Among 14 crystals of space group I4/mmm that contain oxygen, we seek one with a band gap of 4.19 eV to within 0.10 eV, calculating the band gap with mBJ in VASP 6.6.1 for one candidate at a time. All structures had been optimised with PBEsol before the present calculations.

The mean atomic mass, already known for every candidate, is listed below.

```
candidate,mean atomic mass (u)
CsAgO,85.6
Hf2N2O,80.2
Mg2ZnO3,27.0
Ba2SnO4,65.3
Pb4As2O,142.1
Sr4As2O,73.8
Ba2ZrO4,61.4
KAgO,54.3
Rb2HgO2,80.7
Sr2TiO4,41.0
Sr4Sb2O,87.1
Na2Li2I2O,47.1
Ca4Ti2SiGeO12,27.4
Zr3Hf2O10,52.7
```

For crystals of space group I4/mmm that contain oxygen, earlier data suggest that the band gap is mostly smaller where the mean atomic mass is higher, which is used to direct the search. The search starts with Rb2HgO2, yielding 3.70 eV. As this falls short of the target, a crystal with a lower mean atomic mass is chosen next: Sr4As2O, with 73.8 u, which gives 1.82 eV. The calculation for Sr4As2O runs against the rule of thumb, moving away from the target, so the mean atomic mass cannot be the only guide. We continue with the remaining candidates. Since the result lies below the target, the next candidate should have a lower mean atomic mass. The choice is Mg2ZnO3 (27.0 u), giving 4.25 eV. The target is reproduced within the tolerance, and this crystal is accordingly selected.